Search among 10 crystals that contain magnesium for a band gap of 0.377 eV, tolerance 0.060 eV. Method: PBE in VASP, one candidate per run. Formation energy for each candidate, known from earlier calculations:

```
candidate,structure,formation energy (eV/atom)
Mg2Cd4SeS5,P3m1,-0.8726
CaMgCuS3,P-62m,-1.0405
LiMgCd,half-Heusler,0.0660
BaSrCaMgGe2O8,P3m1,-2.4509
MgCoAu,Amm2,-0.0428
MgPtSb,half-Heusler,-0.7063
MgZn3HgTe5,R3m,-0.4646
Mg3Cd3TeSe2S3,P31m,-0.8989
SrMg2,I4/mmm,-0.0188
Mg6Te2SeS3,P3m1,-1.1624
```

In earlier results for crystals that contain magnesium, formation energy and band gap mostly move in opposite directions. A higher formation energy points to a smaller band gap. The next candidate is picked on that basis.

Run 1 is MgCoAu. The band gap comes out at 0.000 eV. Too low. Next is a crystal with a lower formation energy: MgZn3HgTe5, at -0.4646 eV/atom. It gives 0.374 eV. The target was 0.377 eV. This crystal meets it, so the search stops.